This search aims to find the biaxial strain in the (001) plane at which SnPbO2 (P4/nmm) attains a band gap of 0.64 eV, to within 0.02 eV, using LDA calculations in FLEUR. All structures had previously been relaxed with PBE+D3(BJ), a different method from the one used for the properties. Runs were possible at -1.6, -0.8, 0, +0.8 and +1.6 % and at no other settings, which limits the question to these points.

Starting at 0 %, the calculation returns 0.71 eV. Since the value is too high and one point gives no direction, we try -1.6 % next, which yields 0.55 eV. Following a linear estimate of about -0.70 % from the last two runs, we take the closest available setting, -0.8 %, which gives 0.63 eV. The value is therefore acceptable, and the search concludes after three runs in total.